We want to know at which biaxial strain in the (10-10) plane the strain normal to the plane of Ba2LaTaO6 (R-3) comes to 2.447 %, allowing a deviation of 0.300 %. Calculations with PBEsol in the unnamed plane-wave code give the answer. The runs can only be made at the following settings: -2.4, -1.2, +1.2 and +2.4 %.

As a starting point, we take +1.2 %. The result is −1.532 %.

To correct a value that is too low, we use the fact that a crystal that is stretched in a plane usually gets thinner across it. This leads to −2.4 %, and the run gives 2.388 %. That is close enough to 2.447 %, and no further runs are needed.